# Exercise: setting the band gap of HfPt3Se8 (single layer) by changing the biaxial strain in its plane

At which biaxial strain in its plane does the band gap of HfPt3Se8 (single layer) reach 0.74 eV, within 0.01 eV? We answer this with PBEsol calculations in VASP. In this exercise, calculations are limited to 0, +0.8, +1.6 and +2.4 %.

At 0 %, the first calculation gives 0.62 eV. With +1.6 %, the next run gives 0.70 eV. This is the only direction left, because the first run used the last setting at one end of the range and its value was too low.

Drawing a straight line through the last two results, we expect the target at about +2.40 %. We run at the closest available setting, +2.4 %, and get 0.74 eV. This is within the tolerance, so the search ends here.